Dependence of the Fermi velocity of MgAg3 (Cu3Au type) on biaxial strain in the (001) plane

We determine the biaxial strain in the (001) plane at which the Fermi velocity of MgAg3 (Cu3Au type) reaches 11.96 ×10⁵ m/s, within 0.04 ×10⁵ m/s, using PBE calculations in Quantum ESPRESSO. Calculations are available only at -2.4, -1.6, -0.8 and 0 %.

We begin at 0 %, which gives 12.78 ×10⁵ m/s. The first run sat at the edge of the available settings and exceeded the target. The search therefore moved inward to -0.8 %, where the result was 12.55 ×10⁵ m/s.

A straight line through the last two runs reaches the target at about -2.85 %. The nearest available setting, -2.4 %, gives 11.97 ×10⁵ m/s. This result lies within the tolerance, which ends the search after three runs.

All runs are collected in the table below, in the order of execution.

```
strain (%)  mean Fermi velocity (×10⁵ m/s)
0                                    12.78
-0.8                                 12.55
-2.4                                 11.97
```